The aim here is to find which of 10 point defects in crystals that contain copper has a maximum gap near the Fermi level of 0.360 eV within 0.060 eV, calculating the maximum gap near the Fermi level with HSE06 in VASP 6.6.1 for one candidate at a time. The following table gathers the change in volume per atom of the candidates, taken from earlier calculations.

| candidate | crystal structure | defect | change in volume (%) |
|---|---|---|---|
| CuAgHgGeTe4 | I-4 | Cd-doped, cell of 40 atoms | 0.3 |
| Cu2HgSiTe4 | I-42m | Ga-doped, cell of 40 atoms | −0.1 |
| CuCSN | R3m | Te-doped, cell of 32 atoms | 4.3 |
| InCuO2 | R-3m | 12.5% S | 3.9 |
| AlCuO2 | P6_3/mmc | Pd-doped, cell of 32 atoms | 0.6 |
| CaCuAs | P6_3/mmc | Ge-doped, cell of 24 atoms | 0.6 |
| InCuTe2 | I-42d | 5% Bi | −0.2 |
| GaCuTe2 | I-42d | Ag-doped, cell of 40 atoms | 1.1 |
| InCuSe2 | I-42d | Pd-doped, cell of 32 atoms | −2.2 |
| MgCu2GeTe4 | I-42m | 12.5% As | −3.3 |

Earlier results for point defects in crystals that contain copper show that those with a larger change in volume per atom mostly have a larger maximum gap near the Fermi level, and this guided the choice of candidates.

Starting with Ag-doped GaCuTe2, the calculation yields 1.370 eV.

The value is too high, which points to a crystal with a smaller change in volume per atom, and Pd-doped InCuSe2, whose change in volume per atom is −2.2 %, yields 0.360 eV.

With a result of 0.360 eV, Pd-doped InCuSe2 meets the target of 0.360 eV, and the search ends after two runs.